The goal is a density of states near the Fermi level of 0.927 states/eV per atom, within 0.020 states/eV per atom, among 9 crystals that contain ruthenium. The candidates are calculated one by one with r2SCAN+rVV10 in VASP 6.6.1. Before these calculations, all structures were relaxed with PBE. The following table lists the mean atomic mass of all candidates, which is already available.

```
candidate	structure	mean atomic mass (u)
BaCuRuAs2	I-4m2	90.36
RuO2	rutile	44.36
Al2NiRu	Pmn2_1	53.43
LaRu3Sn2	P6/mmm	113.26
PtRu4	I4/mmm	119.87
HfRuPb2O6	C2/m	79.00
Nb2RuC	P6_3/mmc	74.72
BaSrHfRuO6	F-43m	60.05
TiAlAgRu	F-43m	70.95
```

The choice is guided by a pattern seen in earlier results for crystals that contain ruthenium: a higher mean atomic mass mostly comes with a higher density of states near the Fermi level. Starting with LaRu3Sn2, the density of states near the Fermi level is 0.874 states/eV per atom. Below target. The next choice is PtRu4, with a higher mean atomic mass of 119.87 u. Its result is 0.925 states/eV per atom. With this result the search is complete, as this crystal is the one we set out to find.